# The minimum direct gap of ZrO2 (P4_2/mnm) as a function of biaxial strain in the (001) plane

We want to find the biaxial strain in the (001) plane at which ZrO2 (P4_2/mnm) has a minimum direct gap of 5.199 eV, to within 0.006 eV. The calculations use HSE06 in VASP 6.6.1. The crystal structures had been relaxed beforehand, using PBEsol. Keep in mind that the runs are limited to 0, +1.2, +2.4 and +3.6 %.

Starting at 0 %, we obtain 5.288 eV.

We started at the edge of the range and landed too high. From here the search can only go one way, so we try +2.4 %. This gives 5.203 eV. That is within the tolerance, so the search ends here after two runs.